Screening crystals that contain rubidium for a chosen density

There are 15 crystals that contain rubidium to choose from. We want a density of 5.42 g/cm³, with a tolerance of 0.20 g/cm³. VASP computes one candidate at a time with PBEsol. Below, each candidate appears with its known mean atomic mass.

| candidate | structure | mean atomic mass (u) |
|---|---|---|
| RbLiI2 | P4/mmm | 86.6 |
| RbW2O6 | Fm-3m | 61.0 |
| Rb2CuPbBr6 | Fm-3m | 92.1 |
| RbCaI3 | Pnma | 101.2 |
| RbInPbP2 | P-4m2 | 93.9 |
| RbP3C5 | Amm2 | 26.5 |
| RbAu3Se2 | P-3m1 | 139.1 |
| Rb3Sb2Cl9 | P321 | 58.5 |
| Rb4PdPtC4 | P-3m1 | 69.1 |
| RbAu5 | P6/mmm | 178.4 |
| CsRbOs4O12 | I-4m2 | 65.1 |
| RbLiTaNbO6 | R3m | 46.2 |
| RbNaS3 | Cmc2_1 | 40.9 |
| RbMgHBr2 | Pmmm | 54.1 |
| RbGdSe2 | R-3m | 100.2 |

For crystals that contain rubidium, mean atomic masses and densities mostly rise together in earlier results. So a higher mean atomic mass points to a higher density. The choice follows this rule.

The search begins with RbMgHBr2. It gives 3.75 g/cm³.

Too low. The next candidate needs a higher mean atomic mass. We take Rb4PdPtC4, at 69.1 u. The result is 4.46 g/cm³.

The linear estimate from the last two results is a mean atomic mass of about 89.4 u. The closest remaining candidate is Rb2CuPbBr6, with 92.1 u. Its result is 4.82 g/cm³.

A linear estimate asks for a mean atomic mass of about 130.4 u. Of the remaining crystals, RbAu3Se2 is nearest, with 139.1 u. This gives 8.24 g/cm³.

A straight line through the last two results puts the target at a mean atomic mass of about 100.3 u. Among those left, RbGdSe2 comes nearest, at 100.2 u. It gives 5.50 g/cm³.

This crystal is the one we were looking for. The search ends.